## Which biaxial strain in its plane gives the mean nearest-neighbour distance we want for InGeBiTe4 (single layer)

The question for this entry: at which biaxial strain in its plane does the mean nearest-neighbour distance of InGeBiTe4 (single layer) reach 2.9842 Å, within 0.0010 Å? We answer it with PBE calculations in VASP 6.6.1. Calculations can be done at -1, -0.5, 0, +0.5 and +1 %, and at no other setting.

Starting point: +0.5 %, which gives 3.0001 Å.

Our last value was too high, and since stretching a crystal usually moves its atoms apart, we know where to look next. The run at 0 % gives 2.9950 Å.

From the last two runs, a straight line predicts the target at roughly -1.06 %. The nearest setting on offer is -1 %. It yields 2.9847 Å.

2.9847 Å at -1 % meets the target of 2.9842 Å, so we stop here after three runs.

The runs described above are listed below in the order in which they were made.

```
strain (%)  mean nearest-neighbour distance (Å)
0.5                                      3.0001
0                                        2.9950
-1                                       2.9847
```